**Finding the right pressure for a chosen maximum zone-centre phonon frequency without LO shift in H15C7N2ClO4 (P1)**

At which pressure does the maximum zone-centre phonon frequency without LO shift of H15C7N2ClO4 (P1) reach 3362.88 cm⁻¹, within 2.00 cm⁻¹? Calculations with rVV10 in the unnamed plane-wave code can answer this. Runs were possible at a fixed set of settings only. These were 0, 1, 2, 3 and 4 GPa.

The search begins at 0 GPa, with a result of 3349.49 cm⁻¹. A value that is too low at an end of the range leaves just one direction to go. So the search moves to 2 GPa. This run gives 3371.65 cm⁻¹. Fitting a straight line to the last two runs gives about 1.2 GPa. So the next run is at 1 GPa. It gives 3362.05 cm⁻¹. This is close enough to the target of 3362.88 cm⁻¹. The search stops after three runs.